This section asks which pressure gives TiSnTe4 (P-3m1) a density of 7.261 g/cm³, within 0.040 g/cm³, and answers it with LDA calculations in SIESTA 5.4.2. Calculations can be done at 0, 1.5, 3, 4.5 and 6 GPa and at no other setting.

Starting at 0 GPa, the result is 6.667 g/cm³. It is known that pressure raises the density. With the current value too low, the search continues at 3 GPa, which yields 7.072 g/cm³. A straight line through the two latest results crosses the target near 4.4 GPa. The closest available setting is 4.5 GPa, and it yields 7.242 g/cm³. The result lies close enough to 7.261 g/cm³, so the search stops after three runs.